At which thickness of a film with (11-20) faces does the mean nearest-neighbour distance of AlBSbN (R3m) reach 1.796 Å, within 0.002 Å? Calculations with PET-OMat-S in UPET 0.3.1 answer this. Values are available at 5.1, 6.8, 8.5 and 10.2 Å. Other settings have no entries.

At 5.1 Å, the first run gives 1.773 Å. The first run used a setting at one end of the range. Its result was too low. Only settings on one side are left. The next run uses 6.8 Å and gives 1.785 Å. The direction is right, but the step was too small. A run at 10.2 Å gives 1.805 Å. The results at 6.8 Å and 10.2 Å bracket the target. We run at 8.5 Å, which lies between them, and get 1.797 Å. The target is met within the tolerance. The search ends after four runs.